To find the pressure at which Al5GaAs6 (Pmm2) has a mean nearest-neighbour distance of 2.471 Å (within 0.001 Å), I ran PET-OMat-S calculations in UPET. Runs are restricted to the following settings: 0, 0.5, 1 and 2 GPa.

A first calculation at 0 GPa returns 2.483 Å. So far the value is too high. The next setting follows from the fact that pressure usually brings the atoms closer together, which points to 0.5 GPa. Its result is 2.477 Å. From the last two runs, a linear estimate lands at about 1.00 GPa. At 1 GPa, the closest setting available, the result is 2.471 Å. That is within the tolerance, so the search stops here.